The question here is the biaxial strain in the (0001) plane at which ReMoSe2S2 (P-6m2) attains a density of states near the Fermi level of 0.521 states/eV per atom, within 0.010 states/eV per atom, and it is answered by calculations with r2SCAN in VASP 6.6.1. The crystal structures had been relaxed with PBE+D3(BJ) before these calculations. Runs could be performed at 0, +1.2, +2.4 and +3.6 % and at no other settings.

The first run, at +1.2 %, gives 0.439 states/eV per atom. Since the value is too low and a single run gives no direction, a second one follows at +2.4 %, yielding 0.523 states/eV per atom.

The result falls within the tolerance, which concluded the search. Interpolating between the runs places the exact value of 0.521 states/eV per atom at about +2.37 %.